### A target maximum gap near the Fermi level among point defects in crystals that contain germanium

Search among 9 point defects in crystals that contain germanium for a maximum gap near the Fermi level of 1.93 eV, within 0.06 eV. Each candidate is calculated separately with LDA, using CP2K. The table gives the distance to the site's neighbours of the candidates, taken from earlier calculations.

```
candidate  crystal structure                                           defect  mean distance to neighbours (Å)
Ge2TeSe                   Cm  11.1% Bi, −1% biaxial strain in the (010) plane                             2.92
GeSn3O8                   P2                       Sb-doped, cell of 24 atoms                             2.06
GeO2                  rutile                                         6.25% Se                             1.99
GeBi4Te7               P-3m1                        S-doped, cell of 36 atoms                             2.77
Si13Ge                   R3m                                          2.56% P                             2.32
ZnCu2GeS4             Pmn2_1                       Ga-doped, cell of 32 atoms                             2.26
Ge3N4                  Fd-3m                        O-doped, cell of 28 atoms                             2.04
SiGe3                    R3m                        P-doped, cell of 28 atoms                             2.35
GeSb2Te3S                R3m                        I-doped, cell of 28 atoms                             3.09
```

Within point defects in crystals that contain germanium, earlier results show that candidates with a larger distance to the site's neighbours mostly have a smaller maximum gap near the Fermi level. The next candidate is chosen accordingly.

1. First candidate: Sb-doped GeSn3O8, with 0.89 eV.
2. The last result is too low, so the next candidate has a smaller distance to the site's neighbours: GeO2 with 6.25% Se, with 1.99 Å. It gives 1.95 eV.

The tolerance is met, and the search ends with this crystal.